Which biaxial strain in the (001) plane gives ZrO2 (I4_1/amd) a maximum zone-centre phonon frequency without LO shift of 648 cm⁻¹, within 5 cm⁻¹? Calculations with PBEsol, carried out in Quantum ESPRESSO, settle this. Runs can be carried out at -1.5, 0, +1.5 and +3 %, and at no other setting.

Starting at +1.5 %, the calculation returns 578 cm⁻¹. This value is too low. One run does not show which way to move, so a second run is made at -1.5 %. It gives 648 cm⁻¹. The target of 648 cm⁻¹ is thus met within the tolerance. The search ends after two runs.